The task is to pick, from 10 crystals of four elements, a crystal whose minimum direct gap is 2.907 eV, within 0.100 eV. The minimum direct gap is computed with HSE06@PBE in GPAW 26.7.0, one candidate after another. For the structures themselves, a relaxation with PBE was done first, and these calculations start from it. The mean atomic mass is already known for every candidate, as listed below.

```
candidate    structure  mean atomic mass (u)
K2ZrZnS4         F-43m                    45
HfAg2WO6            C2                    67
YAlGaN3           P2_1                    38
K4GeCS6          P-62m                    36
Al3GaIn2As6         Cm                    69
SrHgTeO           Cmcm                   108
Cd3HgSe2S2          Cm                    95
ZrZnSeC           P3m1                    62
Mg2ZnCdS4         P4mm                    44
LaNbGe2O6         Amm2                    47
```

For crystals of four elements, earlier results show that those with a higher mean atomic mass mostly have a smaller minimum direct gap. That helps decide which candidate to try next. First up is LaNbGe2O6, and its minimum direct gap is 4.435 eV. Since the result is too high, I moved to a crystal with a higher mean atomic mass, namely HfAg2WO6 (67 u), which gives 2.909 eV. That is within tolerance, so this crystal is the answer to the search.